Which of 11 crystals of space group Cm has a bulk modulus of 38.7 GPa, within 6.0 GPa? The bulk modulus is calculated with SevenNet-l3i5 in SevenNet 0.13.0, one candidate at a time.

Earlier calculations give the mean nearest-neighbour distance of each candidate:

| candidate | mean nearest-neighbour distance (Å) |
|---|---|
| ScZn2Al3O8 | 1.915 |
| Na6ZnAlSn | 2.971 |
| AlGa2InSbAs3 | 2.535 |
| Na4SiGeSO5 | 1.929 |
| Si7Ge3Sn2 | 2.432 |
| Zn2Al3GaO8 | 1.922 |
| Mg2TiSn3O10 | 2.001 |
| AlGa4InN6 | 1.953 |
| MgZnCd3Te5 | 2.780 |
| MgZnO2 | 1.993 |
| GeSn2C | 2.352 |

For crystals of space group Cm, a larger mean nearest-neighbour distance has mostly gone with a lower bulk modulus in earlier results. The choice is guided by that.

With Zn2Al3GaO8 as the starting point, the result is 184.2 GPa. That is too high, so a crystal with a larger mean nearest-neighbour distance is next: MgZnCd3Te5, whose mean nearest-neighbour distance is 2.780 Å. It gives 36.1 GPa. With a result matching 38.7 GPa, this crystal is the one looked for. It took two runs.